At what biaxial strain in the (001) plane does the in-plane stress of ZrHfTi2O8 (P-1) come to 5.7 GPa, within 0.7 GPa? To find out, calculations were run with PBE in VASP. Calculations are available only at the settings -2, -1, +1 and +2 %.

The first run, at -2 %, gives -7.1 GPa. It is established that more stretching needs more tensile stress. Since the value so far is too low, the search moved to +1 %, where the calculation gave 3.2 GPa. A straight line fitted to the previous two runs crosses the target at about +1.7 %. The next calculation uses the closest available setting, +2 %, and yields 6.1 GPa. The result falls within the tolerance, which ends the search after three runs.